Selecting among crystals that contain germanium by formation energy

Among 9 crystals that contain germanium, one with a formation energy of −0.30 eV/atom is wanted, to within 0.07 eV/atom. The formation energy is obtained for each candidate in turn with PBE, using Quantum ESPRESSO 7.5.

Values of the mean nearest-neighbour distance for all candidates, obtained in earlier calculations, are collected in the table below.

```
candidate      structure  mean nearest-neighbour distance (Å)
ScInSiGeO7            P1                                 1.77
MgZnGeO4      I2_12_12_1                                 1.84
ZnPtGe2            P-3m1                                 2.59
Zn2Cd2SiGeS8        C2/m                                 2.40
MgGeO3            I4/mcm                                 1.95
W2MoSi5Ge             Cm                                 2.61
ZrPtSiGe          Pmn2_1                                 2.57
PtGe                Pnma                                 2.51
Cu2GePbSe4           I-4                                 2.52
```

Among crystals that contain germanium, a larger mean nearest-neighbour distance has mostly gone with a higher formation energy in earlier results, and the choice of candidates is guided by this.

The search starts with ZrPtSiGe, which gives −0.62 eV/atom. This is too low, so the next candidate has a larger mean nearest-neighbour distance: W2MoSi5Ge, with 2.61 Å. It gives −0.31 eV/atom. This crystal matches the target within the tolerance and is the one sought.